## Finding the biaxial strain in the (110) plane that gives CsI (CsCl type) a chosen volume per atom

The question here is at which biaxial strain in the (110) plane the volume per atom of CsI (CsCl type) reaches 47.83 Å³, to within 0.10 Å³. We answer it with SCAN calculations in VASP 6.6.1. Only the settings -3.6, -2.4, -1.2 and 0 % are available for runs.

The first run, at 0 %, gives 48.57 Å³. So far the result is too high, and we know that stretching a crystal usually gives it more volume. That points to -1.2 % as the next setting. It gives 47.79 Å³.

That is within the tolerance, and the search is complete. If we interpolate between the runs, exactly 47.83 Å³ corresponds to about -1.14 %.